At which biaxial strain in the (001) plane does the in-plane stress of NbGa3 (I4/mmm) reach -5.3 GPa, within 0.5 GPa? This is answered with PBE calculations in CP2K 2026.2. The available settings are limited to -1.5, -0.75, +0.75 and +1.5 %.

The search begins at +0.75 %, with a result of 2.2 GPa.

Current result: too high. Because more stretching needs more tensile stress, the search moves to -1.5 %. Result: -5.0 GPa. The target was -5.3 GPa. This result is within tolerance, and the search stops here.